This search finds the share of As replaced by Sb for which GaAs (zinc blende) reaches a lattice parameter a of 5.8827 Å, with a tolerance of 0.0200 Å. Runs use PBE in Quantum ESPRESSO. Only the following settings are available for runs: 0, 25, 50, 75 and 100 %.

Starting at 0 % gives 5.7481 Å. The opening run at the end of the available range fell short of the target. With one side excluded, 25 % is tried next. It gives 5.8697 Å. The search ends at 25 %: 5.8697 Å meets 5.8827 Å, after two runs.